### Search among crystals that contain lead for a crystal with the wanted band gap

Which of these 15 crystals that contain lead comes to a band gap of 1.88 eV within 0.08 eV? Candidates are taken one at a time, with AM05 calculations in Elk. The crystal structures had been relaxed beforehand with PBEsol.

Below, for each candidate, is its mean atomic mass, which is known beforehand.

| candidate | mean atomic mass (u) |
|---|---|
| SnPbSe2 (P4/mmm) | 121.0 |
| MgPbS2 (Pmmn) | 73.9 |
| Pb3SeS2 (Immm) | 127.4 |
| Sr2TiPbO6 (Fm-3m) | 52.6 |
| PbTiO3 (Amm2) | 60.6 |
| Ba2TiPbO6 (Fm-3m) | 62.6 |
| PbTe (rock salt) | 167.4 |
| LaPb3 (Cu3Au type) | 190.1 |
| PbTiO3 (cubic perovskite) | 60.6 |
| Ca2TiPbO6 (Fm-3m) | 43.1 |
| Ag2PbAsI (P3m1) | 125.0 |
| MgPbN2 (R-3m) | 64.9 |
| ZnPbS2 (Pmmn) | 84.2 |
| CdPbS2 (Pmmn) | 95.9 |
| Cd2PbSe3 (I-4m2) | 111.5 |

For crystals that contain lead, earlier data show a smaller band gap mostly accompanying a higher mean atomic mass. That trend informs which candidate comes next. A first run on Ba2TiPbO6 returns a band gap of 1.53 eV. The value falls short, so we pick Ca2TiPbO6, with a lower mean atomic mass of 43.1 u. Result: 2.20 eV. Linear estimate from the last two results: a mean atomic mass of about 52.4 u. The closest remaining candidate is Sr2TiPbO6, at 52.6 u, which gives 1.94 eV. This is the crystal we were looking for, so the search stops here.